**Candidate search for a given density of states near the Fermi level among crystals that contain zirconium**

Search among 10 crystals that contain zirconium for a density of states near the Fermi level of 1.1 states/eV per atom, within 0.1 states/eV per atom. Method: PBEsol in Quantum ESPRESSO 7.5, one candidate per run. Before these calculations, all structures had been relaxed with LDA.

Known mean atomic mass for all candidates:

```
candidate,structure,mean atomic mass (u)
Zr5CN4,R-3m,52
ZrTa3AlC5,R3m,72
Zr2Zn,I4/mmm,83
Sr2ZrNbO6,P4/mmm,46
Zr2Cu,I4/mmm,82
Zr2Hf2C3N,R3m,74
ZrTa3Si4,Pmm2,93
Ba6ZrSnO2,P4/mmm,107
Zr2Ti3N5,R-3m,40
ZrMoN2,P-3m1,54
```

For crystals that contain zirconium, earlier results indicate that mean atomic masses and densities of states near the Fermi level mostly rise together. Candidates are chosen accordingly. The first candidate is ZrTa3AlC5, with a density of states near the Fermi level of 0.2 states/eV per atom. Below target. Ba6ZrSnO2, whose mean atomic mass is higher at 107 u, gives 1.2 states/eV per atom. This crystal is the one sought. Search complete.